Minimum direct gap of CsClO3 (Pmn2_1) as a function of biaxial strain in the (100) plane

Target: minimum direct gap of CsClO3 (Pmn2_1) equal to 5.374 eV (tolerance 0.006 eV). Varied: biaxial strain in the (100) plane. Method: PBE, VASP 6.6.1. Calculations are available only at 0, +1.5, +3 and +4.5 %.

The first run, at 0 %, gives 5.342 eV.
Result of the first run, at an extreme setting: too low. Settings on one side are therefore excluded, and +1.5 % is run next. It gives 5.377 eV.
The result matches 5.374 eV within the tolerance. The search ends after two runs.